Searching crystals of three elements for a target volume per atom

Among 10 crystals of three elements, we looked for a volume per atom of 26.76 Å³, within 1.00 Å³. The volume per atom was computed with r2SCAN+D4 in VASP 6.6.1 for one candidate at a time.

Below, the candidates are listed with their known mean atomic mass.

```
candidate  structure  mean atomic mass (u)
BiSbTe3         R-3m                 142.7
BaMg3O4        Pm-3m                  34.3
InB3N4         P-43m                  25.4
NaMgAs        P4/nmm                  40.7
AgBO2          I-42d                  37.7
B2SbP          P-4m2                  43.6
Al4Se3S         P3m1                  47.1
Ga2AsP         P-4m2                  61.3
MgCdTe2        P-4m2                  98.0
LaClO         P4/nmm                  63.5
```

The choice of candidates followed a trend from earlier results for crystals of three elements. In these, the mean atomic mass and the volume per atom mostly rise together. For BaMg3O4, the first candidate, the volume per atom is 13.43 Å³. To raise the result, we chose MgCdTe2, whose mean atomic mass is higher (98.0 u). This gives 34.09 Å³. A straight line through the last two results points to a mean atomic mass near 75.4 u. The nearest candidate left is LaClO (63.5 u), and it gives 19.38 Å³. The search ended without a match. From the results so far and the search rule, the wanted crystal should have a mean atomic mass between 63.5 u and 98.0 u. None of the untried candidates lies in this range. The closest result was that of MgCdTe2, with 34.09 Å³.